**The minimum direct gap of AlGa2In3P6 (P31m) as a function of biaxial strain in the (0001) plane**

To pin down the biaxial strain in the (0001) plane at which AlGa2In3P6 (P31m) had a minimum direct gap of 1.06 eV, within 0.01 eV, a series of PBE+D4 runs was made in CP2K 2026.2. The atomic positions and cells came from an earlier relaxation with PBEsol. Only a fixed set of settings was available for the simulations: -2, -1, 0, +1 and +2 %.

Starting at 0 %, the calculation returned 1.01 eV. Since the result fell short and a single run said nothing about the direction, +2 % was tried next. It gave 0.85 eV. Drawing a straight line through the two latest results suggested about −0.6 %. The nearest setting, −1 %, gave 1.06 eV. This matched 1.06 eV closely enough, and the search was complete.